Finding the right biaxial strain in the (010) plane for a target maximum atomic spin moment of V2MnO6 (C2/m)

Using PBEsol in VASP, we search for the biaxial strain in the (010) plane that gives V2MnO6 (C2/m) a maximum atomic spin moment of 4.083 μB, within a tolerance of 0.004 μB. Only the settings -3, -2, -1 and 0 % can actually be computed here.

At 0 %, the first result is 4.136 μB. We started at the edge of the range and landed too high. From here the search can only go one way, so we try -1 %. This gives 4.110 μB. Going by a straight line through the two latest runs, the target sits at about -2.0 %. We run at -2 % and obtain 4.084 μB. This lands close enough to 4.083 μB, and we stop.